This search looks among 16 crystals that contain gallium for one whose band gap is 1.179 eV within 0.100 eV, calculating candidates one by one with HSE06 in VASP 6.6.1. The calculations start from structures that had already been relaxed with PBE+D3(BJ). The following table collects the mean atomic mass, which is known in advance for all candidates.

```
candidate           mean atomic mass (u)
GaS (P6_3/mmc)                      50.9
ScGaS3 (P3m1)                       42.2
AlGa3B2P6 (P-6m2)                   37.0
GaSe (P6_3mc)                       74.3
ScGaCl6 (R3)                        40.9
GaIn3TeSe3 (P3m1)                   97.3
AlGaO3 (R3m)                        28.9
GaIn3Se4 (Pm)                       91.3
GaTlTeSe (P3m1)                    120.2
AlGaIn4Se3S3 (Cm)                   74.1
AlGaBN3 (P6_3mc)                    24.9
GaIn3Te2Se2 (P3m1)                 103.4
Ga2TeS (P-6m2)                      74.8
Ga2In2Se3S (P3m1)                   79.8
GaInSe2 (P3m1)                      85.6
GaS (P6_3mc)                        50.9
```

Earlier results for crystals that contain gallium show that those with a higher mean atomic mass mostly have a smaller band gap, and this guided the choice of candidates.

The first calculation, for GaTlTeSe, yields 0.000 eV.

With the result too low, the search moves to GaIn3Se4, whose mean atomic mass of 91.3 u is lower, and obtains 1.119 eV.

Since this result lies within the tolerance, the crystal is the one sought, and no further candidates were needed.